For GaAs (zinc blende), the biaxial strain in the (110) plane is varied until the density reaches 5.113 g/cm³ within 0.010 g/cm³. All runs use PBE in GPAW 26.7.0. The set of permitted settings is limited to -1.5, -0.75, 0, +0.75 and +1.5 %.

The search starts at 0 %, where the result is 5.007 g/cm³. It is known that stretching a crystal usually lowers its density. As the value so far is too low, -0.75 % is the appropriate next setting. It yields 5.061 g/cm³. The last two runs define a straight line that meets the target at about -1.47 %. The nearest possible setting, -1.5 %, yields 5.116 g/cm³. The target of 5.113 g/cm³ is met within the tolerance after three runs.